The task is to find the biaxial strain in the (0001) plane that brings the volume per atom of TaNb6N7 (P-6m2) to 11.30 Å³, within 0.04 Å³, with MACE-MPA-0 calculations in MACE 0.3.16. Runs could be performed at -2.4, -1.2, 0, +1.2 and +2.4 % and at no other settings.

Starting at +1.2 %, the result is 11.09 Å³. It is known that stretching a crystal usually gives it more volume. As the current value is too low, the next run uses +2.4 % and gives 11.28 Å³. The search thus ends after two runs, the target of 11.30 Å³ being met within the tolerance.